We look for the biaxial strain in the (001) plane that brings the density of W3Mo5N8 (Cm) to 11.506 g/cm³ within 0.020 g/cm³, calculating with PET-OMat-S in UPET 0.3.1. The possible settings for a run are limited to 0, +1, +2 and +3 %, so the answer has to be found among these values.

Starting at 0 %, the result is 11.658 g/cm³. Because stretching a crystal usually lowers its density, a result that is too high tells us which side to search next. The protocol takes +1 % and obtains 11.511 g/cm³. That is within the tolerance, and no further run is needed.